Problem: at which biaxial strain in the (001) plane does the density of Sc2AlN3 (Immm) reach 4.152 g/cm³, within 0.007 g/cm³? Calculations with r2SCAN in VASP answer this. The set of settings for which results can be obtained is limited to -0.5, 0, +0.5 and +1 %.

A first calculation at 0 % returns 4.198 g/cm³. The current result is too high. It is known that stretching a crystal usually lowers its density. The search therefore moves to +1 %, which yields 4.131 g/cm³.

The linear estimate from the last two runs is about +0.69 %. The next run is at the nearest setting, +0.5 %, and gives 4.165 g/cm³. The search ends without a match. The neighbouring settings +0.5 % and +1 % give results on either side of 4.152 g/cm³, and both lie outside the tolerance. The nearer of the two is +0.5 % (4.165 g/cm³). Linear interpolation places the target at about +0.69 %.

The table below collects every run described so far, in the sequence in which they were performed.

```
strain (%)  density (g/cm³)
0                     4.198
1                     4.131
0.5                   4.165
```